Out of 10 crystals that contain zirconium, we wanted the one whose density is 5.40 g/cm³, give or take 0.10 g/cm³. Each candidate was calculated in turn with PBEsol, using the unnamed plane-wave code.

What we did know from the start is the mean atomic mass of each crystal:

```
candidate      structure  mean atomic mass (u)
ZrHf2TiO8           Amm2                    52
ZrTa3C4             R-3m                    85
Zr2Nb2CN            P4mm                    66
Sr4Zr2HfTiO12       P4/m                    48
ZrAg                R-3m                   100
Zr4Ta3VC4N4         P3m1                    66
ZrTiGe2O8           Immm                    34
Zr3MoN4            P-6m2                    53
ZrVN              P4/nmm                    52
ZrMo           CsCl type                    94
```

For crystals that contain zirconium, earlier results suggest a trend: the mean atomic mass and the density tend to rise together, so those with a higher mean atomic mass mostly have a higher density. This guides which one to pick. The first candidate is ZrMo, and its density comes out at 8.65 g/cm³. This is more than the target, which points toward a lower mean atomic mass. Zr3MoN4, with 53 u, gives 7.87 g/cm³. The result is above the target. I therefore moved to a crystal with a lower mean atomic mass, namely ZrTiGe2O8 (34 u), which gives 5.42 g/cm³. That is close enough to 5.40 g/cm³, so the search stops with this crystal.